Using PBEsol in VASP, we calculate the volume per atom of Ba2SrTi3O9 (Amm2) at several values of the biaxial strain in the (001) plane until it reaches 12.18 Å³, within 0.02 Å³. Here the available settings are -1.5, -1, -0.5 and 0 %, and results exist for no others.

We begin at 0 % and obtain 12.39 Å³. The result up to now is too high. It is known that stretching a crystal usually gives it more volume, so the setting should be changed in that sense, and we therefore try -1 %, obtaining 12.21 Å³.

We are closer but not yet there, so the next run goes further, to -1.5 %, and gives 12.13 Å³. The search therefore stops without success. The results for -1.5 % and -1 %, two neighbouring settings, enclose 12.18 Å³, but neither is within the tolerance. We report -1 % as the closest, with 12.21 Å³, and note that a straight line between the two results reaches the target at about -1.19 %.